Search among 8 crystals that contain oxygen for a mean nearest-neighbour distance of 1.81 Å, within 0.01 Å. Each candidate is calculated separately with rigid-ion Morse, using LAMMPS 22 Jul 2025.

For each candidate, the mean atomic mass is already available:

```
candidate,structure,mean atomic mass (u)
Ba2SiGeO6,Fm-3m,47.1
SiSn3O8,Pmm2,42.7
ZrO2,rutile,41.1
Zn4SiGeO8,I-4,35.0
SiO2,rutile,20.0
SiGeO4,P-42_1m,27.5
Si2SnO6,C2/c,30.1
ZnNi3O4,Pm-3m,38.2
```

Among crystals that contain oxygen, a higher mean atomic mass has mostly gone with a larger mean nearest-neighbour distance in earlier results. The search uses this as a guide. The first candidate is ZnNi3O4. Its mean nearest-neighbour distance comes out at 2.09 Å. To lower the result, SiO2 is taken next, with a lower mean atomic mass of 20.0 u. It gives 1.81 Å. This crystal meets the target 1.81 Å within the tolerance, so it is the one sought. The search ends after two runs.